## Locating the biaxial strain in the (0001) plane at which CuPt (R-3m) attains a given volume per atom

The aim was to find the biaxial strain in the (0001) plane for which CuPt (R-3m) has a volume per atom of 14.08 Å³, to a tolerance of 0.01 Å³. Calculations were carried out with MEAM in LAMMPS. Runs are available at 0, +1, +2 and +3 % and at no other settings.

The search started at 0 %, where the value obtained was 13.82 Å³. The value obtained so far was too low. Since stretching a crystal usually gives it more volume, the next run used +2 %, which gave 13.99 Å³. A straight line through the last two points reaches the target at about +3.1 %. The nearest available setting is +3 %, which gave 14.08 Å³. With this value inside the tolerance, the search was concluded.